# SrCN2 (R-3m) and pressure: a step-by-step search for a wanted density

Our question is at what pressure the density of SrCN2 (R-3m) reaches 3.31 g/cm³, allowing a tolerance of 0.02 g/cm³. To answer it, we run calculations with PBEsol in VASP 6.6.1. Only 0, 2, 4, 6 and 8 GPa are available as settings for the runs, and any answer must be chosen from among them.

At 0 GPa, the starting point of the search, the result is 3.13 g/cm³. With a value that is too low, we can use what physics tells us to pick the next setting. In this case pressure raises the density, which points toward 2 GPa, and that setting gives 3.23 g/cm³.

A linear estimate from the last two runs points to roughly 3.6 GPa. The nearest setting we can use is 4 GPa, which gives 3.32 g/cm³. This is close enough to 3.31 g/cm³ to count as a match, so no further runs are needed. In total we made three runs.